**Search over biaxial strain in the (100) plane for a chosen density in Mo4Te2SeS5 (Cm)**

At which biaxial strain in the (100) plane does the density of Mo4Te2SeS5 (Cm) come to 6.068 g/cm³, within 0.010 g/cm³? Calculations with rev-vdW-DF2 in Quantum ESPRESSO are used to answer this. Calculations are available only at the following settings: -1.5, -0.75, 0, +0.75 and +1.5 %.

The first run, at 0 %, gives 6.009 g/cm³.

Because stretching a crystal usually lowers its density, a value that is too low points the search towards −0.75 %, where the result is 6.072 g/cm³. As this falls within the tolerance, the search is complete.